Selection from films that contain sulfur by ionisation energy

Among 9 films that contain sulfur, an ionisation energy of 5.26 eV (tolerance 0.09 eV) is sought. Each candidate is calculated in turn with PBEsol using VASP 6.6.1. The table lists the band gap of every candidate, taken from earlier calculations.

```json
[
  {"candidate": "KMnCuS2(100)", "crystal structure": "I-4m2", "film": "7.8 Å", "band gap (eV)": 0.267},
  {"candidate": "AgAuS(100)", "crystal structure": "Cmcm", "film": "6.7 Å", "band gap (eV)": 0.793},
  {"candidate": "Zn7Al7As2P5S7(11-20)", "crystal structure": "–", "film": "13 Å, As at the surface", "band gap (eV)": 1.671},
  {"candidate": "Zn2CdSeS2(100)", "crystal structure": "Imm2", "film": "3.9 Å", "band gap (eV)": 2.323},
  {"candidate": "Sr2SO(11-20)", "crystal structure": "R-3m", "film": "7.8 Å", "band gap (eV)": 2.293},
  {"candidate": "Li2S(110)", "crystal structure": "antifluorite", "film": "4.0 Å", "band gap (eV)": 3.443},
  {"candidate": "K2SCl2O5(010)", "crystal structure": "–", "film": "11 Å, S at the surface", "band gap (eV)": 3.450},
  {"candidate": "CuAgS(010)", "crystal structure": "Cmcm", "film": "10.1 Å", "band gap (eV)": 0.318},
  {"candidate": "NaS(10-10)", "crystal structure": "P-62m", "film": "11.0 Å", "band gap (eV)": 0.189}
]
```

Earlier results for films that contain sulfur show that those with a larger band gap mostly have a higher ionisation energy. This guides the choice.

The search starts with Zn7Al7As2P5S7(11-20), which gives 5.76 eV. This is too high, so the next candidate has a smaller band gap: AgAuS(100), with 0.793 eV. It gives 5.23 eV. This is the crystal that was looked for, after two runs.